### Workflow record: band gap of CdZnS2 (P-4m2) controlled by strain along [100] under uniaxial stress

At which strain along [100] under uniaxial stress would the band gap of CdZnS2 (P-4m2) come to 1.281 eV, within 0.008 eV? This was determined by PBE calculations in GPAW 26.7.0. Runs were possible only at the following settings: -4.5, -3, -1.5 and 0 %.

At -4.5 %, the first run gave 1.214 eV. The first run sat at one end of the range of settings and fell short of the target. With settings left on one side only, -1.5 % was chosen next. It gave 1.327 eV. From the last two runs, a linear estimate placed the target near -2.7 %. The nearest available setting, -3 %, gave 1.276 eV. This value was accepted as within the tolerance, which ended the search.